Which of 12 films with (11-20) faces has an ionisation energy of 5.0 eV, within 0.1 eV? The ionisation energy is calculated with WC in SIESTA, one candidate at a time. The structures used here had earlier been relaxed with PBEsol.

Earlier calculations give the band gap of each candidate, as listed below.

| candidate | crystal structure | film | band gap (eV) |
|---|---|---|---|
| ScAlN2(11-20) | R-3m | 7.6 Å | 0.6 |
| ZnCd2Te2Se(11-20) | P3m1 | 8.8 Å | 1.6 |
| GaIn2SbAs2(11-20) | P3m1 | 4.3 Å | 1.5 |
| Tl3AsSe3(11-20) | R3m | 9.8 Å | 1.1 |
| Ga5As4P(11-20) | R3m | 4.0 Å | 1.7 |
| AlAs(11-20) | wurtzite | 4.0 Å | 2.0 |
| Y2CoAgSb2(11-20) | R3m | 9.1 Å | 0.2 |
| CdHgTeS(11-20) | P3m1 | 6.5 Å | 1.7 |
| MgCdSeS(11-20) | R3m | 6.2 Å | 2.4 |
| CdSiN2(11-20) | R3m | 6.3 Å | 0.7 |
| Ge2Sn(11-20) | P3m1 | 8.5 Å, H-capped | 0.8 |
| Sc3InN4(11-20) | R-3m | 8.0 Å | 0.5 |

For films with (11-20) faces, earlier results show that the ionisation energy is mostly higher when the band gap is larger, so the next candidate is chosen with that in mind.

1. Calculated first, ZnCd2Te2Se(11-20) gives an ionisation energy of 5.4 eV.
2. The result is too high. Next is Tl3AsSe3(11-20), whose band gap is smaller at 1.1 eV, and it gives 4.6 eV.
3. A linear estimate puts the target near a band gap of 1.4 eV, so GaIn2SbAs2(11-20), the nearest remaining at 1.5 eV, comes next. The result is 5.0 eV.

GaIn2SbAs2(11-20) gives 5.0 eV, close enough to 5.0 eV, after three runs in all.